The task is to find, among 10 crystals of space group R32, a crystal with a minimum direct gap of 3.8 eV, within 0.1 eV. We calculate the minimum direct gap for one candidate after another, with LAK in VASP. The crystal structures were not relaxed with the same method. That step had already been done with PBEsol.

The following table shows the mean atomic mass for all candidates, taken as known.

```
candidate  mean atomic mass (u)
SrTiIn2O6                  46.1
BaAl2SnO6                  40.6
SrSc2ZrO6                  36.5
CaSc2ZrO6                  31.7
ScAlO3                     24.0
Al2SnPbO6                  47.6
ZnSnO3                     46.4
LaSc2InO6                  44.0
Y2ZrPbO6                   57.2
LiP2HO6                    16.6
```

In earlier results for crystals of space group R32, crystals whose mean atomic mass is higher mostly have a minimum direct gap that is smaller. This gives us a reasonable order in which to try the candidates.

We start the search with LiP2HO6 and obtain 4.1 eV. We are above the target, and a crystal with a higher mean atomic mass comes next: ScAlO3, at 24.0 u. Its result is 5.4 eV. With ScAlO3, the value moved away from the target rather than towards it. The mean atomic mass alone does not settle the question, so the search continues. We are above the target, and a crystal with a higher mean atomic mass comes next: SrSc2ZrO6, at 36.5 u. Its result is 3.8 eV. With this, the target of 3.8 eV is met, and the search among the crystals ends.